Which pressure brings the minimum optical phonon frequency of Ti (hcp) to a set value?

The task is to find the pressure at which Ti (hcp) has a minimum optical phonon frequency of 99 cm⁻¹, within 1 cm⁻¹. Calculations with PET-MAD-S 1.6 in UPET provide the answer. You can run the calculation only at 0, 3, 6, 9 and 12 GPa.

The search begins at 9 GPa, which gives 105 cm⁻¹. Too high, and with only one point you cannot tell the direction. The next run, at 6 GPa, gives 109 cm⁻¹. A linear estimate from the last two runs points to about 13.5 GPa. You take the closest setting, 12 GPa, and get 99 cm⁻¹. This lies within the tolerance, so the search stops.